This search goes through 12 films that contain nitrogen to find a minimum direct gap of 2.3 eV within 0.1 eV. The calculations use PBEsol in the unnamed code, one candidate at a time.

Earlier calculations provide the mean nearest-neighbour distance for every candidate. The following table collects these values.

<table>
<tr><th>candidate</th><th>crystal structure</th><th>film</th><th>mean nearest-neighbour distance (Å)</th></tr>
<tr><td>Ca2VN3(001)</td><td>C2/c</td><td>17.2 Å</td><td>1.97</td></tr>
<tr><td>Al2GaIn3N6(010)</td><td>Cm</td><td>5.0 Å</td><td>1.90</td></tr>
<tr><td>ScAlGaN3(11-20)</td><td>P3m1</td><td>6.4 Å</td><td>1.89</td></tr>
<tr><td>ScAl2InN4(11-20)</td><td>P3m1</td><td>8.3 Å</td><td>1.93</td></tr>
<tr><td>CdCN2(11-20)</td><td>R-3m</td><td>5.3 Å</td><td>1.47</td></tr>
<tr><td>ZnCd3Ge4N8(010)</td><td>–</td><td>14 Å, Zn at the surface</td><td>1.92</td></tr>
<tr><td>GaIn5N6(10-10)</td><td>P31m</td><td>15.6 Å</td><td>2.05</td></tr>
<tr><td>Sc4AlInN6(010)</td><td>C2/m</td><td>9.4 Å</td><td>2.06</td></tr>
<tr><td>MgZn2N2(10-11)</td><td>P-3m1</td><td>10.2 Å</td><td>2.05</td></tr>
<tr><td>Sc5AlN6(100)</td><td>C2/m</td><td>6.6 Å</td><td>2.12</td></tr>
<tr><td>AlN(110)</td><td>zinc blende</td><td>18.6 Å</td><td>1.87</td></tr>
<tr><td>TiSiN2O(010)</td><td>Cc</td><td>5.8 Å</td><td>1.69</td></tr>
</table>

We rely on a trend found in earlier results for films that contain nitrogen. A larger mean nearest-neighbour distance there mostly comes with a smaller minimum direct gap. This trend informs which candidate to try. The first calculation, for ScAl2InN4(11-20), gives 1.4 eV. Too low a result calls for a smaller mean nearest-neighbour distance. The candidate TiSiN2O(010), at 1.69 Å, gives 2.0 eV. This result is too low, so the next candidate should have a smaller mean nearest-neighbour distance. It is CdCN2(11-20), with a mean nearest-neighbour distance of 1.47 Å, and gives 2.3 eV. This value is within the tolerance. The search ends with this crystal, after three runs.